The aim is to find the biaxial strain in the (001) plane at which NiPt3Si2Ge2 (Pm) has a density of 11.62 g/cm³, within 0.03 g/cm³. The runs use PBE in CP2K 2026.2. Runs can be made at -4.5, -3, -1.5 and 0 % only.

The first run is made at 0 %. The result is 11.37 g/cm³. The last result was too low. In general, stretching a crystal usually lowers its density. This led to -3 % as the next setting, with a result of 11.69 g/cm³. Since the target lies between the values at -3 % and 0 %, the next setting is -1.5 %. It yields 11.53 g/cm³. The results for -3 % and -1.5 % lie on either side of the target of 11.62 g/cm³. These two settings are neighbours, so no setting between them is available. Neither result is within the tolerance. The nearer one is -3 %, at 11.69 g/cm³. A straight line between them gives about -2.3 %.